Tuning the in-plane stress of TaNbAl12Mo2 (Pmmm) by biaxial strain in the (001) plane

For TaNbAl12Mo2 (Pmmm), the biaxial strain in the (001) plane is sought at which the in-plane stress equals -4.0 GPa to within 0.8 GPa. The runs are done with PET-OMat-S in UPET. Runs are available only at -3, -1.5, +1.5 and +3 %.

The run at +3 % comes first and gives 7.4 GPa. It is known that more stretching needs more tensile stress. The value so far being too high, -1.5 % was chosen next and gave -4.5 GPa. This lies within the tolerance of the target, so the search ends. Exactly -4.0 GPa would follow at about -1.31 %, by interpolation between the runs.